Using PBEsol in VASP, we determine the pressure at which HfW2CN2 (P3m1) attains a lattice parameter c of 7.7920 Å, to within 0.0050 Å. We compute this quantity only at 0, 3, 6, 9 and 12 GPa.

A first calculation at 0 GPa gives 7.8640 Å. The value so far is too high. Since pressure usually shortens the lattice parameters, the next run uses 6 GPa, which gives 7.8146 Å. The straight line through the two most recent points crosses the target at roughly 8.7 GPa. Running at 9 GPa, as close as the settings allow, gives 7.7913 Å. This result lies within the tolerance, and the search ends.